Using the unnamed code at the PBEsol level, we search for the share of O replaced by S at which SrNiO3 (P6_3/mmc) attains a mean nearest-neighbour distance of 2.2676 Å, to within 0.0200 Å. No settings other than 0, 33.3, 66.7, 83.3 and 100 % were included in the calculations.

Starting at 33.3 %, we obtain 2.0905 Å. This falls short of the target, and a single run does not indicate the direction of change, so a second run is performed at 83.3 %, giving 2.2756 Å. This value meets the target within the tolerance, and no further calculations are required. The interpolated setting for exactly 2.2676 Å is approximately 81.1 %.